### Searching crystals that contain oxygen for a chosen elastic constant C13

We looked among 8 crystals that contain oxygen for one whose elastic constant C13 came to 78.4 GPa, within 5.0 GPa, calculating one candidate after another with SevenNet-0+D3(BJ) in SevenNet. For each candidate, the volume per atom was known from previous calculations. These values are collected in the following table.

| candidate | structure | volume per atom (Å³) |
|---|---|---|
| Ba3ZrPb2O9 | P-3m1 | 15.8 |
| Ga2InBiO6 | P-3m1 | 12.6 |
| La2LuAlO6 | R-3 | 12.7 |
| Y4HfSi3O14 | R-3m | 10.9 |
| SrZrI2O2 | P4mm | 22.6 |
| AlGa2InO6 | P-3m1 | 10.8 |
| MgSn5O6 | P4mm | 17.5 |
| LaBiI2O2 | P4mm | 25.2 |

Earlier results for crystals that contain oxygen showed that those with a larger volume per atom mostly had a lower elastic constant C13, and this guided the choice.

AlGa2InO6 was calculated first. Its elastic constant C13 came to 123.3 GPa. Too high, and the search moved to a larger volume per atom, choosing Ba3ZrPb2O9 (15.8 Å³), which gave 75.8 GPa. This crystal met the target, and the search ended there.